# How the pressure must be set to reach the wanted volume per atom in WSnSe2S2 (P2/m)

Task: determine the pressure for which the volume per atom of WSnSe2S2 (P2/m) equals 21.7 Å³ to within 0.1 Å³, using rev-vdW-DF2 calculations in VASP 6.6.1. Restrict the search to 0, 1, 2 and 4 GPa, since these are the only settings at which runs can be carried out.

Starting at 0 GPa, the calculation gives 22.5 Å³. The current result is too high. Given that pressure lowers the volume per atom, 1 GPa is the sensible next choice, and it yields 21.9 Å³. Not far enough yet. Going on to 4 GPa gives 20.6 Å³. The results at 1 GPa and 4 GPa bracket the target. At 2 GPa, between them, we obtain 21.4 Å³. So no available setting reaches 21.7 Å³ within the tolerance: 1 GPa and 2 GPa are neighbours whose results lie on either side of it. We settle on 1 GPa, the closer of the two, with 21.9 Å³. By linear interpolation the target corresponds to about 1.4 GPa.